A search among crystals of four elements for a given maximum zone-centre phonon frequency without LO shift

Among 12 crystals of four elements, a crystal is sought whose maximum zone-centre phonon frequency without LO shift is 522.3 cm⁻¹, to within 30.0 cm⁻¹. For this purpose the maximum zone-centre phonon frequency without LO shift is calculated candidate by candidate with SevenNet-0 using SevenNet.

Values of the mean nearest-neighbour distance are available from earlier calculations for all candidates and are summarised in the following table.

```
candidate           mean nearest-neighbour distance (Å)
InFe2Co4Ge (R-3m)                                 2.433
FeCoAuPd (Pmmm)                                   2.703
La4InGe4Sn (P4/m)                                 2.898
Sr2NbBiO6 (Pmm2)                                  2.108
LiScRhSb (F-43m)                                  2.795
CuIrWMo (Pmm2)                                    2.653
Sr2HfTiO6 (P4/m)                                  2.134
SiGe2SnO8 (Pmmm)                                  1.881
Li2CdSnS4 (I-42m)                                 2.453
GaIn2As2P (I-4m2)                                 2.547
LuScAl2O6 (P4/mmm)                                1.985
TbY2ClO4 (P4/mmm)                                 2.367
```

Among crystals of four elements, earlier results indicate that the maximum zone-centre phonon frequency without LO shift is mostly lower where the mean nearest-neighbour distance is larger. The candidates are selected with this in mind.

For the first candidate, InFe2Co4Ge, the calculation gives 235.3 cm⁻¹.

This result is too low, so a crystal with a smaller mean nearest-neighbour distance is taken next: Sr2NbBiO6, with a mean nearest-neighbour distance of 2.108 Å. It gives 747.3 cm⁻¹.

A straight line through the last two points meets the target at a mean nearest-neighbour distance of about 2.251 Å. The candidate nearest to this among those left is TbY2ClO4 (2.367 Å), which gives 535.0 cm⁻¹.

This crystal is therefore the one that was sought, and the search ends.